The goal is a strain normal to the plane of -1.66 %, within 0.20 %, for Co2NiSiGe (P-6m2). The setting to adjust is the biaxial strain in the (0001) plane, and each run uses PBE in VASP 6.6.1. The settings that can be run are -3, -1.5, +1.5 and +3 %, and nothing in between.

A first calculation at -1.5 % yields 1.00 %. So far the result is too high, and it is known that a crystal that is stretched in a plane usually gets thinner across it. The search therefore continues with +1.5 % and obtains -0.88 %.

Drawing a straight line through the last two results gives an estimate of about +2.7 %. We run at +3 %, the nearest available setting, and get -1.67 %. The target of -1.66 % is now met within the tolerance, and the search is complete.